The aim is to find the biaxial strain in the (001) plane at which RbMg2AsSe (I-4m2) has a volume per atom of 30.94 Å³, to within 0.03 Å³. Calculations use PBEsol+D3 in SIESTA 5.4.2. The choice of setting is limited to -1.5, -1, -0.5 and 0 %.

At 0 %, the first run gives 31.61 Å³. The current result is too high. It is known that stretching a crystal usually gives it more volume. This points to -1 %, which gives 31.16 Å³. From a straight line through the last two points, the target lies at about -1.49 %. The run at -1.5 % gives 30.93 Å³. The target is met within the tolerance, and the search is complete.

Table of all runs, in the order carried out:

\begin{tabular}{lr}
\hline
strain (\%) & volume per atom (Å³) \\
\hline
0 & 31.61 \\
-1 & 31.16 \\
-1.5 & 30.93 \\
\hline
\end{tabular}